To find the strain along [100] under uniaxial stress at which PdPtSiGe (Pm) had a volume per atom of 15.453 Å³, within 0.005 Å³, a series of PBEsol calculations was run in VASP. Runs were possible at 0, +0.8, +1.6 and +2.4 % and at no intermediate or further settings.

At 0 %, the first run gave 15.388 Å³. The result up to this point had been too low. As stretching a crystal usually gives it more volume, +1.6 % lay on the side that should correct this, and it gave 15.450 Å³. Since this fell within the tolerance, the search stopped after two runs.